Which of these 9 crystals of space group I4/mmm has an elastic constant C13 of 39.5 GPa, within 4.0 GPa? We find out by calculating one candidate after another with PBEsol in the unnamed code.

Here is the formation energy of each candidate, known from earlier calculations:

| candidate | formation energy (eV/atom) |
|---|---|
| Th2BiN2 | -1.566 |
| NbAl5Ir2 | -0.642 |
| K2Na3Cl5 | -1.882 |
| TiMo2 | -0.166 |
| Ta2NbW5 | -0.095 |
| ThRu2Sn2 | -0.299 |
| Al4Co2CuRu | -0.545 |
| ThRu2Ge2 | -0.707 |
| ThRu2Si2 | -0.961 |

The choice is guided by earlier results for crystals of space group I4/mmm, in which a higher formation energy mostly meant a higher elastic constant C13. Starting with NbAl5Ir2, we get an elastic constant C13 of 103.2 GPa. Above target. Next is Th2BiN2, with a lower formation energy of -1.566 eV/atom. Result: 42.1 GPa. This crystal meets the condition, and the search ends here.